My target is a volume per atom of 17.87 Å³ for Au5Sn (R32), with a tolerance of 0.01 Å³. I vary the strain along [0001] under uniaxial stress and calculate each setting with PBEsol in Quantum ESPRESSO. My runs are restricted to 0, +0.8, +1.6 and +2.4 %.

At 0 % I get 17.82 Å³. The value so far was too low. Since stretching a crystal usually gives it more volume, I moved to +0.8 %, on the side this points to, and obtained 17.87 Å³. With that, the target of 17.87 Å³ is met within the tolerance, after two runs in total.